The aim is to find the biaxial strain in the (110) plane at which LiCl (rock salt) has an in-plane stress of -0.83 GPa, within 0.20 GPa. The runs use PBEsol in VASP. The possible settings are -2, -1, +1 and +2 %. Values between them were not calculated.

The first run, at +2 %, gives 1.42 GPa. The last result was too high. In general, more stretching needs more tensile stress. This led to +1 % as the next setting, with a result of 0.74 GPa. By a linear estimate, the target lies at about -1.3 %. The run is made at -1 %, the nearest possible setting. It yields -0.79 GPa. This is close enough to the target. The search took three runs in all.